The goal is a density of 14.664 g/cm³ for TaC (rock salt), give or take 0.040 g/cm³. The question is what biaxial strain in the (111) plane gets there. We use r2SCAN calculations in the unnamed code to find out. Runs were possible at a fixed set of settings only. These were -3.6, -2.4, -1.2 and 0 %.

At 0 %, the calculation gives 14.428 g/cm³. The search tries -1.2 % next and gets 14.661 g/cm³. The reason for this choice is simple. The value was too low, and stretching a crystal usually lowers its density. The value is within the tolerance. No further runs are needed.